We search for the biaxial strain in the (001) plane at which the band gap of ScAl4InN6 (Cm) reaches 2.51 eV within 0.04 eV, using PBE calculations in VASP 6.6.1. The available settings are limited to -3, -1.5, 0, +1.5 and +3 %.

The search begins at -1.5 %, which gives 2.94 eV. This is too high, and a single run does not show which way to go, so we add a run at 0 %. It gives 2.75 eV. A straight line through the last two runs reaches the target at about +1.9 %. The nearest available setting is +1.5 %, which gives 2.52 eV. This lies within the tolerance of the target, and the search ends here.

All runs from the procedure above appear in the following table in the order we carried them out.

```
strain (%),band gap (eV)
-1.5,2.94
0,2.75
1.5,2.52
```